Finding the biaxial strain in the (010) plane that gives Zn2SiGeN4 (Pc) a chosen density

Using PBEsol in VASP 6.6.1, we vary the biaxial strain in the (010) plane for Zn2SiGeN4 (Pc) until its density comes to 5.752 g/cm³, within 0.020 g/cm³. Runs are possible only at the following settings: -3, -1.5, 0, +1.5 and +3 %.

We start at +3 % and obtain 5.311 g/cm³. The value so far is too low. Since stretching a crystal usually lowers its density, the next run uses +1.5 %, which gives 5.421 g/cm³.

A linear estimate from the last two runs puts the target near −3.0 %. We run at −3 %, the closest setting available, and get 5.757 g/cm³. That is close enough to the target of 5.752 g/cm³, and the search stops.